At which strain along [1-100] under uniaxial stress does the transverse strain of TiCoSi (P-62m) come to -0.281 %, within 0.060 %? This question is answered here with PET-OMat-S calculations in UPET. Only the settings -2, -1, +1 and +2 % were available for the runs.

I started with a run at -2 %, which gives 0.625 %.

It is known that a crystal that is stretched in one direction usually shrinks across it. As the current value was too high, this pointed towards +1 %, and that run returned -0.296 %.

Since this result lies within the tolerance, the search was complete after two runs.

If one interpolates between the runs, the value of exactly -0.281 % would lie at about +0.95 %.